**Selecting the strain along [110] under uniaxial stress for a given transverse strain in CuPt7 (Fm-3m)**

For CuPt7 (Fm-3m), the strain along [110] under uniaxial stress is to be found at which the transverse strain equals 0.324 % within 0.030 %. To this end, a series of calculations is performed in VASP with PBEsol. Runs were possible at -1, -0.5, +0.5 and +1 % only, and the discussion below is confined to these settings.

Beginning at +0.5 %, the first run returns -0.172 %.

At -1 %, the calculation gives 0.340 %. This setting was selected because the preceding value was too low and because a crystal that is stretched in one direction usually shrinks across it. This lies within the tolerance, and the search therefore ends after two runs.